Take 13 films with (100) faces. We look for an electron affinity of 3.93 eV, with a tolerance of 0.05 eV. We calculate one crystal after another with r2SCAN in the unnamed code. Before these calculations, the crystal structures had been relaxed. The method for that was PBEsol. The table below lists the band gap for each candidate. These values come from earlier calculations.

```json
[
  {"candidate": "Y2O3(100)", "crystal structure": "C2/m", "film": "11.3 Å", "band gap (eV)": 4.06},
  {"candidate": "Mg9Zn4Sn2O15(100)", "crystal structure": "–", "film": "13 Å, Sn at the surface", "band gap (eV)": 0.94},
  {"candidate": "RuWO4(100)", "crystal structure": "P-42_1m", "film": "7.1 Å", "band gap (eV)": 0.28},
  {"candidate": "MgZn4O5(100)", "crystal structure": "I-4", "film": "10.8 Å", "band gap (eV)": 1.60},
  {"candidate": "InAgSe2(100)", "crystal structure": "P4/nmm", "film": "7.9 Å", "band gap (eV)": 0.18},
  {"candidate": "In5Bi2P3(100)", "crystal structure": "I-4m2", "film": "4.4 Å", "band gap (eV)": 0.91},
  {"candidate": "Zn5Te2S3(100)", "crystal structure": "C2", "film": "8.9 Å", "band gap (eV)": 1.68},
  {"candidate": "PaSb2(100)", "crystal structure": "–", "film": "9 Å, Sb at the surface", "band gap (eV)": 0.18},
  {"candidate": "Cs2NF(100)", "crystal structure": "Imm2", "film": "7.4 Å", "band gap (eV)": 0.96},
  {"candidate": "PdRuGe2(100)", "crystal structure": "P2_1", "film": "4.8 Å", "band gap (eV)": 0.17},
  {"candidate": "Si2Ge4Sn3C(100)", "crystal structure": "Imm2", "film": "4.0 Å", "band gap (eV)": 0.52},
  {"candidate": "Zr4P4C(100)", "crystal structure": "I4/mmm", "film": "4.6 Å", "band gap (eV)": 0.69},
  {"candidate": "TiWO4(100)", "crystal structure": "Imm2", "film": "4.0 Å", "band gap (eV)": 0.73}
]
```

We can lean on earlier results for films with (100) faces. In those, the electron affinity is mostly smaller where the band gap is larger. So we pick candidates with that in mind. We start with RuWO4(100). The result is 5.57 eV. Above target. We go to MgZn4O5(100), with its larger band gap of 1.60 eV, and get 4.58 eV. Too high. We move to Zn5Te2S3(100), whose band gap is larger at 1.68 eV. That gives 3.96 eV. This meets 3.93 eV within the tolerance. So the search has found its crystal.